## Searching crystals that contain copper for a target elastic constant C11

Among 11 crystals that contain copper, I search for an elastic constant C11 of 178.4 GPa within 10.0 GPa, using SevenNet-0+D3(BJ) in SevenNet 0.13.0 for one candidate after another.

From earlier calculations, I already have the volume per atom for every candidate:

```
candidate,volume per atom (Å³)
CuAgCl2 (P-4m2),22.1
NbCuO3 (R-3c),11.2
Cu2O (Pn-3m),12.6
AlInCu2O4 (P-3m1),11.8
AlGaCu2O4 (P-3m1),10.5
Cu2S (Pn-3m),19.2
ScGaCu2O4 (P-3m1),11.9
TaCuO3 (R-3c),11.1
GaInCu2O4 (P-3m1),12.5
ZrCuTeO6 (P4_2nm),11.9
Cu2Se (Pn-3m),23.3
```

My choice was guided by earlier results for crystals that contain copper. In these, a larger volume per atom mostly comes with a lower elastic constant C11.

My first calculation is for Cu2O and gives 120.0 GPa.

The result is too low. I move to a smaller volume per atom and try AlGaCu2O4 (10.5 Å³), which gives 249.9 GPa.

Drawing a straight line through the last two results, I expect the target at a volume per atom of about 11.7 Å³. AlInCu2O4, with 11.8 Å³, is nearest and gives 173.0 GPa.

This is the crystal I was looking for.